**Setting the volume per atom of Ti3VO8 (Immm) by varying the strain along [010] under uniaxial stress**

Which strain along [010] under uniaxial stress gives Ti3VO8 (Immm) a volume per atom of 10.482 Å³, allowing 0.008 Å³? The answer comes from calculations with PBE, run in VASP 6.6.1. Runs can only be done at -1, -0.5, 0, +0.5 and +1 %. Nothing in between is available.

The first run, at -1 %, gives 10.441 Å³. The value so far is too low. Since stretching a crystal usually gives it more volume, the next run moves to 0 %, which gives 10.518 Å³. A straight line through the last two runs reaches the target at about -0.47 %. The nearest available setting is -0.5 %, which gives 10.479 Å³. The target of 10.482 Å³ is met within the tolerance, and the search finishes after three runs.

Each run described in this section is given in the table, ordered by when it was made.

```json
[
  {"strain (%)": -1, "volume per atom (Å³)": 10.441},
  {"strain (%)": 0, "volume per atom (Å³)": 10.518},
  {"strain (%)": -0.5, "volume per atom (Å³)": 10.479}
]
```